Calculations with SevenNet-0, carried out in SevenNet 0.13.0 for one candidate after another, are used to find which of 12 crystals of space group P6_3/mmc has a transverse speed of sound of 2.85 km/s within 0.06 km/s. Values of the mean nearest-neighbour distance, known from earlier calculations, are available for all candidates and are gathered below.

```
candidate  mean nearest-neighbour distance (Å)
Al                                       2.851
Ni2Mo                                    2.448
TaB2                                     1.951
Ca3BPO3                                  1.969
Sr3BPO3                                  2.069
Hf2GaC                                   2.449
Zn2Ga2O5                                 1.973
ZnAl3                                    2.791
Ti2GaCo3                                 2.475
Cu2AuSn3                                 2.662
ScTlS2                                   2.761
LiTaSe2                                  2.650
```

Among crystals of space group P6_3/mmc, a larger mean nearest-neighbour distance has mostly gone together with a lower transverse speed of sound in earlier results, and the search makes use of this.

The search starts with LiTaSe2. Its transverse speed of sound is 1.76 km/s.

With the last value too low, Sr3BPO3 is taken next, as its mean nearest-neighbour distance (2.069 Å) is smaller. The calculation yields 2.78 km/s.

A linear estimate from the two latest results places the target near a mean nearest-neighbour distance of 2.029 Å. Among the remaining candidates, Zn2Ga2O5 (1.973 Å) is closest, and its result is 2.83 km/s.

The crystal sought is therefore this one, found within the tolerance of the target after three runs.